### CdHgSeS (R3m): biaxial strain in the (0001) plane required for a specified mean nearest-neighbour distance

For CdHgSeS (R3m), the biaxial strain in the (0001) plane is varied until the mean nearest-neighbour distance reaches 2.51 Å within 0.01 Å. All runs use Stillinger-Weber in LAMMPS. The set of permitted settings is limited to -4.5, -3, -1.5 and 0 %.

The first run, at 0 %, gives 2.55 Å. −1.5 % is chosen next because the value is too high and stretching a crystal usually moves its atoms apart. The calculation returns 2.54 Å. The last step went the right way but not far enough. The next run goes further, to −3 %, and gives 2.53 Å. The direction was right, the step too small. Continuing to −4.5 % gives 2.51 Å. That lies within the tolerance, which ends the search.